For AlPt3 (Cu3Au type), we look for the biaxial strain in the (111) plane that brings the strain normal to the plane to 1.5 %, allowing a tolerance of 0.2 %. Each run is a calculation with r2SCAN in VASP. The calculations are limited to a fixed set of settings, namely -2, -1, +1 and +2 %, and no values in between are available.

The first run, at +2 %, gives −1.6 %. The value so far is too low. Since a crystal that is stretched in a plane usually gets thinner across it, the next setting should lie on the side this indicates, and so we take −1 %, which gives 0.8 %. If we draw a straight line through the last two points, it meets the target near −1.9 %. We take −2 %, the closest setting we have, and obtain 1.6 %. With this the target of 1.5 % is reached within the tolerance, and the search ends after three runs.